To find the strain along [110] under uniaxial stress that brings the band gap of Ba2ZrTiO6 (P4/mmm) to 1.771 eV (within 0.004 eV), I ran a series of LDA calculations in GPAW 26.7.0. I took the crystal structures from an earlier relaxation with r2SCAN and did not relax them again. Keep in mind that I can only compute at -1.5, 0, +1.5 and +3 %.

My first run was at -1.5 %, which gives 1.780 eV. With the first run placed at one end of the range of settings and its result too high, all remaining candidates lie on a single side. Among them, 0 % comes next, and it gives 1.769 eV. This is close enough to 1.771 eV, so no further runs were needed. An interpolation between the runs puts the exact value of 1.771 eV at about -0.27 %.